Finding the number of layers that gives NbSe2 (P6_3/mmc) a chosen work function

For NbSe2 (P6_3/mmc), we search for the number of layers that brings the work function to 5.579 eV, accepting any result within 0.005 eV. All runs use PBE+D3(BJ) in VASP 6.6.1. Runs are available at 1, 2, 3 and 5 layers and at no other settings.

Starting at 2 layers, we get a result of 5.558 eV. The value lies below the target. One point does not show the direction of change, so we try 1 layer next and get 5.500 eV. The last step went the wrong way, so the next run is at 5 layers, on the other side. It gives 5.593 eV. The target lies between the results at 2 layers and 5 layers, so the next run is at 3 layers, between them. It gives 5.578 eV. The result is close enough to the target of 5.579 eV, and no further runs are needed.